### Searching among films with (100) faces that contain tungsten for a crystal with a prescribed surface energy

The task is to identify, among 15 films with (100) faces that contain tungsten, a crystal whose surface energy equals 2.8 J/m² within 0.1 J/m². Calculations are performed with PBEsol in VASP for one candidate at a time. The starting point is the mean nearest-neighbour distance of the candidates, taken from earlier calculations and given in the following table.

| candidate | crystal structure | film | mean nearest-neighbour distance (Å) |
|---|---|---|---|
| WMoSi4(100) | C2/m | 4.0 Å | 2.5094 |
| HfWO4(100) | Cmmm | 10.1 Å | 1.9609 |
| Nb2WMo2(100) | C2/m | 6.5 Å | 2.6336 |
| TiW(100) | Cmmm | 7.9 Å | 2.6196 |
| TaW(100) | Cmmm | 8.0 Å | 2.6669 |
| TiWSi2Ge2(100) | C2 | 4.2 Å | 2.5693 |
| NbWSi4(100) | C2/m | 4.0 Å | 2.5124 |
| TaWN2(100) | Imm2 | 8.7 Å | 2.1238 |
| WO2(100) | rutile | 5.0 Å | 1.9412 |
| TaWSi4(100) | Cmmm | 4.6 Å | 2.5543 |
| Ta2WMo2(100) | C2/m | 6.5 Å | 2.6228 |
| HfNi4W(100) | C2/m | 7.8 Å | 2.5013 |
| WSnO4(100) | Cmmm | 6.8 Å | 1.9408 |
| TiW4(100) | C2/m | 12.8 Å | 2.6156 |
| IrW(100) | Pmma | 4.4 Å | 2.5815 |

Among films with (100) faces that contain tungsten, a larger mean nearest-neighbour distance has in earlier results mostly gone together with a higher surface energy. The search uses this to decide which candidate to try.

The search starts with NbWSi4(100), whose surface energy is calculated to be 2.4 J/m². The result is below the target, so we continue with Nb2WMo2(100), a candidate with a larger mean nearest-neighbour distance (2.6336 Å), and obtain 3.1 J/m². From the last two results on a straight line, the target lies at about 2.5817 Å in mean nearest-neighbour distance. The run on IrW(100) (2.5815 Å) gives 2.9 J/m². Since the value falls inside the tolerance, the search ends here with this crystal as the one sought.